At which biaxial strain in the (100) plane does the mean nearest-neighbour distance of Si3Ge5 (Pmm2) come to 2.390 Å, to within 0.002 Å? This question is addressed through r2SCAN calculations carried out in GPAW 26.7.0. The runs are restricted to -1.5, -0.75, 0, +0.75 and +1.5 %, and no other settings are available.

The initial run was made at 0 % and produced 2.400 Å. Because stretching a crystal usually moves its atoms apart, a value that is too high indicates which side of the range to pursue. The run at -1.5 % was chosen on that basis and yields 2.380 Å. A linear estimate from the last two results places the target at about -0.75 %. The run was made at -0.75 %, the closest setting available, and yielded 2.390 Å. The search is therefore complete, having required three runs in total.